Our task is to find the pressure that brings the band gap of Li2HfPbSe4 (Pmm2) to 0.909 eV, within 0.010 eV. Each trial is a calculation with HSE06@PBE, run in GPAW 26.7.0. A different method, PBEsol, was used to relax the structures first. The choice is restricted. Runs are possible at 0, 1, 2 and 3 GPa, and not at values in between.

The first run, at 0 GPa, gives 1.116 eV. The first setting tried was the outermost one available. The value it produced was too high. Only one direction is left open. The next run uses 2 GPa and returns 0.904 eV. The result lies within the tolerance, so no further runs are needed. For exactly 0.909 eV, interpolation between the runs suggests a setting of about 1.95 GPa.